### Which share of Br replaced by Cl gives CrBr3 (single layer) the desired band gap

We seek the share of Br replaced by Cl that brings the band gap of CrBr3 (single layer) to 3.20 eV. The tolerance is 0.04 eV. Calculations use HSEsol in VASP 6.6.1. All geometries had been optimized with PBEsol before this work. Calculations are available only at 0, 33.3, 50, 83.3 and 100 %.

Run one uses 50 % and gives 3.49 eV. The result is too high. To find the direction, we run at 33.3 % and obtain 3.40 eV. The direction is right. The step was not large enough, so we continue to 0 %. It gives 3.22 eV. It matches the target of 3.20 eV within the tolerance. No further runs are needed.

All runs described above are listed below in order.

| share replaced (%) | band gap (eV) |
|---|---|
| 50 | 3.49 |
| 33.3 | 3.40 |
| 0 | 3.22 |